For AlGaIn2O6 (R3), the biaxial strain in the (0001) plane is sought that gives a band gap of 1.864 eV, with a tolerance of 0.020 eV. All runs use PBE in VASP. Only the settings -1.6, -0.8, 0, +0.8 and +1.6 % are available for the calculations.

An initial run at -0.8 % returns 1.946 eV. The result lies above the target. A single run cannot indicate the direction of change, so a second is made at 0 %, returning 1.855 eV. This is within the tolerance, and the search ends. Interpolated between neighbouring runs, exactly 1.864 eV falls at about -0.079 %.